Sought is the one among 9 crystals of space group P6mm whose bulk modulus equals 125.3 GPa within 3.0 GPa. Each candidate is calculated in turn with PET-OMat-S using UPET 0.3.1.

The table below lists the mean nearest-neighbour distance of each candidate, taken from earlier calculations.

```
candidate    mean nearest-neighbour distance (Å)
TiCo6Si3Ge3                                 2.38
Ni2HgSn                                     2.63
ZrCo6SiGe5                                  2.44
Sr2Zn5Ag5                                   2.80
VCo6Si3Ge3                                  2.38
YV3Mn3Ge6                                   2.57
YHf3Mn3Ge6                                  2.61
HfCo6SiGe5                                  2.44
ZrCo6Si5Ge                                  2.38
```

In earlier results for crystals of space group P6mm, those with a larger mean nearest-neighbour distance were mostly the ones with a lower bulk modulus. This is used to pick the next candidate.

First comes VCo6Si3Ge3, whose bulk modulus comes out as 181.4 GPa. With the value above the target, YV3Mn3Ge6 is tried next for its larger mean nearest-neighbour distance of 2.57 Å. The result is 135.8 GPa. From a linear estimate through the last two results, the target lies near a mean nearest-neighbour distance of 2.61 Å. The closest remaining candidate is YHf3Mn3Ge6, at 2.61 Å, which gives 100.8 GPa. Search outcome: the results so far and the rule guiding the search indicate that the wanted crystal should have a mean nearest-neighbour distance between 2.57 Å and 2.61 Å. None of the untried candidates falls in that range. The closest value found was that of YV3Mn3Ge6, at 135.8 GPa, after three runs.